This section seeks the thickness of a film with (110) faces that brings the minimum direct gap of InAgSe2 (I-42d) to 0.90 eV within 0.04 eV, using a series of PBE+D3(BJ) calculations in VASP 6.6.1. Relaxation of the crystal structures was carried out in advance with PBE. The set of settings at which calculations were possible is limited to 4.4, 6.6, 8.8 and 10.9 Å.

Calculated at 6.6 Å, the value is 1.34 eV. This value is too high. Since a single run does not indicate in which direction to proceed, a second calculation is made at 4.4 Å, which yields 1.94 eV. The previous step went in the wrong direction. The next run is therefore placed on the opposite side, at 10.9 Å, and yields 0.92 eV. Since this agrees with the target of 0.90 eV to within the tolerance, the search concludes after three runs.